Finding the pressure that gives Ge2SiN4 (Cc) a chosen minimum direct gap

Here the pressure serves as the setting to be tuned. The goal is a minimum direct gap of 3.100 eV for Ge2SiN4 (Cc), within 0.030 eV, as calculated with PBE in CP2K 2026.2. The geometries used here come from an earlier relaxation with PBEsol. Runs could be carried out at 0, 4, 8 and 16 GPa and at no other setting.

A first calculation is made at 0 GPa. It yields 2.748 eV. The first run was made at an extreme setting. Its result was too low. This left only the settings on one side as candidates. The next choice was 8 GPa, which gave 3.114 eV. The result meets the target of 3.100 eV within the tolerance. No further run is needed, and the search ends after two runs. Between the runs, the value 3.100 eV is crossed at about 7.69 GPa, according to interpolation.